Crystals of space group P4/mmm that contain ruthenium: a search by elastic constant C13

Our task is to find, among 10 crystals of space group P4/mmm that contain ruthenium, a crystal whose elastic constant C13 is 116.9 GPa, within 3.0 GPa. We use PBE in the unnamed plane-wave code and calculate one candidate after another.

Each candidate's formation energy is known from earlier calculations, as shown in this table:

| candidate | formation energy (eV/atom) |
|---|---|
| NbRuPb2O6 | -1.535 |
| Ti2MnRu | -0.524 |
| Al2CoRu | -0.612 |
| Sr2ZrRuO6 | -2.485 |
| TaAlRu2 | -0.663 |
| Al2NiRu | -0.691 |
| Fe2NiRu | 0.139 |
| TaNbRu2 | -0.279 |
| CoRuSi4 | -0.365 |
| K2RuMoO6 | -1.640 |

To choose well, we use what earlier results show for crystals of space group P4/mmm that contain ruthenium, namely that a higher formation energy mostly comes with a higher elastic constant C13.

First we calculate NbRuPb2O6 and get an elastic constant C13 of 99.2 GPa. The value is below the target. We move to a higher formation energy and pick TaAlRu2, with -0.663 eV/atom, which gives 138.1 GPa. We are above the target, which points to a lower formation energy. The next candidate is Al2NiRu, with a formation energy of -0.691 eV/atom, and it gives 114.9 GPa. This crystal meets the target of 116.9 GPa, so no more candidates need to be checked. In total the search took three runs.